The aim is to find, among 8 point defects in crystals that contain silicon, one with a maximum gap near the Fermi level of 1.33 eV, within 0.10 eV. Candidates are calculated one at a time with PBEsol in ABINIT 10.8.3. Each candidate's distance to the site's neighbours, known from earlier calculations, is given in the following table.

| candidate | crystal structure | defect | mean distance to neighbours (Å) |
|---|---|---|---|
| Si3N4 | I-43d | C-doped, cell of 28 atoms | 1.8222 |
| TiSi5C6 | P3m1 | 20% P | 1.8601 |
| SiSn3C4 | P-43m | P-doped, cell of 32 atoms | 2.4147 |
| SiO2 | rutile | 25% N | 1.8152 |
| HfSiO4 | F-43m | Ga-doped, cell of 24 atoms | 1.8148 |
| TiSiC2 | P3m1 | Al-doped, cell of 36 atoms | 1.9953 |
| SiC | zinc blende | Ge-doped, cell of 32 atoms | 1.9608 |
| SiGeN2O | Cm | 25% S | 2.2907 |

For point defects in crystals that contain silicon, earlier results indicate that the maximum gap near the Fermi level is mostly smaller where the distance to the site's neighbours is larger, which informs the choice of candidate.

First, C-doped Si3N4 is calculated, giving 2.39 eV. Since the result is too high, Ge-doped SiC is chosen for its larger distance to the site's neighbours (1.9608 Å). It gives 1.28 eV. That value lies within the tolerance, and the search among crystals ends here after two runs.